**Screening crystals of space group C2/m by band gap**

Which of 11 crystals of space group C2/m has a band gap of 2.6 eV, within 0.2 eV? Candidates are calculated one at a time, using HSE06@PBE in GPAW. The structures were relaxed beforehand with PBEsol. Each candidate's mean atomic mass is listed below. No calculation is needed for it.

| candidate | mean atomic mass (u) |
|---|---|
| Rb2GeS3 | 57 |
| Lu2C2O7 | 44 |
| HfGeO4 | 53 |
| Na2MgGeO4 | 26 |
| ZrSiO4 | 31 |
| Sb3Se4Br | 95 |
| Si2GeSnO8 | 31 |
| Si4Sn | 46 |
| Mg4ZnO5 | 24 |
| Sr2PtTeO6 | 59 |
| LiTaO3 | 47 |

Among crystals of space group C2/m, a higher mean atomic mass mostly goes with a smaller band gap. Earlier results show this. The choice of candidate follows it.

The opening candidate, HfGeO4, yields 5.3 eV. Too high. Sr2PtTeO6, with a higher mean atomic mass of 59 u, comes next. It yields 3.8 eV. The result exceeds the target. So the search moves to a higher mean atomic mass, picking Sb3Se4Br (95 u). The result is 1.2 eV. The search ends without a match. Based on the results so far and the rule that guided the search, the wanted crystal should have a mean atomic mass between 59 u and 95 u. No untried candidate falls in that range. The closest result was that of Sr2PtTeO6, at 3.8 eV.